The aim here is to find the biaxial strain in the (001) plane for which Si3Ge2SnN8 (C2) has a density of 4.871 g/cm³, to within 0.008 g/cm³. Calculations were carried out with GPAW 26.7.0 at the PBE level. Runs are available at -2.4, -1.6, -0.8 and 0 % and at no other settings.

We began at 0 %, which yields 4.820 g/cm³. The current value is too low. As stretching a crystal usually lowers its density, the appropriate next setting is -0.8 %, and this yields 4.874 g/cm³. This lies within the tolerance, and the search ends here. Exactly 4.871 g/cm³ would be expected near -0.756 %, as estimated by interpolation between the runs.